### Searching over the pressure for a wanted mean nearest-neighbour distance in HgRuP2 (R3m)

We look for the pressure that brings the mean nearest-neighbour distance of HgRuP2 (R3m) to 2.2598 Å (tolerance 0.0020 Å), calculating with r2SCAN in VASP. Calculations can be done at 0, 1.5, 3 and 6 GPa and at no other setting.

The search begins at 0 GPa, with a result of 2.2924 Å.
So far the result is too high. We know that pressure usually brings the atoms closer together. That points to 3 GPa, which gives 2.2750 Å.
Drawing a straight line through the last two results gives roughly 5.6 GPa. The nearest setting we can use is 6 GPa, and it gives 2.2596 Å.
That is within the tolerance, so the search stops here.

The table below lists every run so far, earliest first.

| pressure (GPa) | mean nearest-neighbour distance (Å) |
|---|---|
| 0 | 2.2924 |
| 3 | 2.2750 |
| 6 | 2.2596 |